### Setting the change in volume per atom of C (R-3m) by pressure

Which pressure gives C (R-3m) a change in volume per atom of −7.17 %? A deviation of up to 0.30 % is accepted. The change in volume per atom is calculated with GFN1-xTB in tblite. The available settings are 1, 2, 3 and 4 GPa. No others can be computed.

Start at 4 GPa. This gives −8.78 %. The value from the first run is too low. That run used an extreme setting, so every remaining setting lies on one side. We try 2 GPa next and get −5.53 %. By a linear estimate, the target lies at about 3.0 GPa. The closest available setting is 3 GPa, and it gives −7.32 %. This meets the target, −7.17 %, within the tolerance. The search took three runs.